I looked for the pressure at which BaIBr (half-Heusler) has a lattice parameter a of 7.620 Å, allowing 0.030 Å either way, using PBEsol in GPAW 26.7.0. Only the settings 0, 2, 4 and 8 GPa can be run, and no values in between.

A first run at 8 GPa gave a value of 7.407 Å. With the result too low, I relied on the fact that pressure usually shortens the lattice parameters. That points towards 2 GPa, which gave 7.747 Å.

The last two runs, joined by a straight line, suggest about 4.2 GPa. At 4 GPa, the nearest setting available, the result was 7.610 Å. With this result the target is met within the tolerance, after three runs.